# How the band gap of GaAlP2 (P-4m2) depends on thickness of a film with (100) faces

The target is a band gap of 1.816 eV for GaAlP2 (P-4m2), within 0.040 eV. I varied the thickness of a film with (100) faces and calculated each setting with HSE06@PBE in GPAW. The geometries come from an earlier relaxation with LDA. That is not the method behind the values here. The runs are limited to 5.8, 9.6, 13.4 and 17.3 Å.

At 5.8 Å, the first result is 1.080 eV.

My first run sat at the very end of the available settings. Its value came out too low. So the search can only move in one direction. I ran 9.6 Å next. The result is 1.609 eV.

That step went the right way but not far enough. So I went further, to 13.4 Å. It gives 1.645 eV.

Still short of the target, though in the right direction. At 17.3 Å the result is 1.793 eV.

This is close enough to 1.816 eV. The search ends after four runs.

For reference, this is the full list of runs in order.

| thickness (Å) | band gap (eV) |
|---|---|
| 5.8 | 1.080 |
| 9.6 | 1.609 |
| 13.4 | 1.645 |
| 17.3 | 1.793 |